Using UPET 0.3.1 at the PET-OMAD-S level, we search for the biaxial strain in the (001) plane that brings the lattice thermal conductivity at 300 K of KMgF3 (cubic perovskite) to 4.7 W/(m K) within 0.1 W/(m K). We considered exclusively the values 0, +0.8, +1.6 and +2.4 %.

Starting from 0 %, the result is 5.7 W/(m K). Starting from the outermost setting produced a result that was too high. This leaves one side of the range, and +0.8 % is tried next, giving 5.3 W/(m K). Since the previous step did not go far enough, +2.4 % is tried and returns 4.7 W/(m K). Since this matches the target of 4.7 W/(m K) within the tolerance, no further runs are needed.